**Tuning the mean nearest-neighbour distance of Al2Cu (I4/mcm) through the biaxial strain in the (001) plane**

This part of the report searches for the biaxial strain in the (001) plane that gives Al2Cu (I4/mcm) a mean nearest-neighbour distance of 2.5333 Å, within 0.0010 Å, based on calculations with PBEsol in VASP. Only the settings 0, +1, +2 and +3 % were available for the runs.

Starting at 0 %, the calculation returns 2.5109 Å. Physics gives a clear hint here: stretching a crystal usually moves its atoms apart. With the value too low, the next setting to try was +2 %, and it produced 2.5244 Å. The last two runs give a straight line that meets the target at roughly +3.3 %, and the run at the closest available setting, +3 %, gives 2.5335 Å. This value is sufficiently close to the target, and so no further runs were needed.

Every run described in this section appears in the table below, ordered from first to last.

| strain (%) | mean nearest-neighbour distance (Å) |
|---|---|
| 0 | 2.5109 |
| 2 | 2.5244 |
| 3 | 2.5335 |